### Which of the crystals of space group Pmma has the wanted formation energy

Which of 13 crystals of space group Pmma has a formation energy of -0.650 eV/atom, within 0.100 eV/atom? The formation energy is calculated with r2SCAN in the unnamed plane-wave code, one candidate at a time. We already know the mean atomic mass of all candidates. Here it is:

```
candidate  mean atomic mass (u)
NiW                         121
ZrTiO4                       34
PtMo                        146
Co2CuGe2                     65
HfSnO4                       60
LaHfNO2                      73
VWB4                         46
ReWO6                        58
Ni2CuGe2                     65
TaVB4                        46
NbVO4                        35
NbVSe4                       77
TaNbN2                       75
```

Past calculations on crystals of space group Pmma point to a trend. A higher mean atomic mass mostly comes with a higher formation energy. This guides the choice of candidates.

The first calculation is for TaNbN2. It yields -1.282 eV/atom. The result falls short. We turn to a crystal with a higher mean atomic mass: NbVSe4, at 77 u. Its result is -0.565 eV/atom. That result is close enough to the target of -0.650 eV/atom. The search ends with this crystal.